Search over biaxial strain in the (100) plane for a wanted band gap in Ba2YCu5S6 (C2/m)

Search over biaxial strain in the (100) plane for Ba2YCu5S6 (C2/m), target band gap 0.94 eV within 0.01 eV, using PBE in VASP. The settings are limited to -1.5, -0.75, 0, +0.75 and +1.5 %.

The first setting, 0 %, gives 0.91 eV. Too low. A second run at +0.75 % shows which way to go. It gives 0.94 eV. This lies within tolerance. No further runs are needed.